The aim is to find the strain along [100] under uniaxial stress at which Re7W (Pmmm) has a density of 20.773 g/cm³, within 0.020 g/cm³. Method: PBEsol in VASP 6.6.1. Runs are possible only at the following settings: -1.5, 0, +1.5 and +3 %.

A run at +3 % yields 20.637 g/cm³. So far the result is too low. Because stretching a crystal usually lowers its density, the search moves to +1.5 %, which gives 20.765 g/cm³. The result lies within the tolerance, so no further run is needed.